# Choosing the biaxial strain in the (001) plane for a set mean nearest-neighbour distance in ScAlN2 (P4/nmm)

This search looks for the biaxial strain in the (001) plane that gives ScAlN2 (P4/nmm) a mean nearest-neighbour distance of 1.9880 Å ± 0.0010 Å. The runs are made with PET-OMat-S in UPET 0.3.1. Runs are possible only at 0, +0.8, +1.6 and +2.4 %.

The first run, at +0.8 %, gives 2.0061 Å.
This is too high. One run does not show which way to go, so a second run follows at 0 %. It gives 2.0163 Å.
A linear estimate from the last two runs puts the target at about +2.22 %. The closest setting on offer is +2.4 %. It gives 1.9878 Å.
This meets the target of 1.9880 Å. The search took three runs.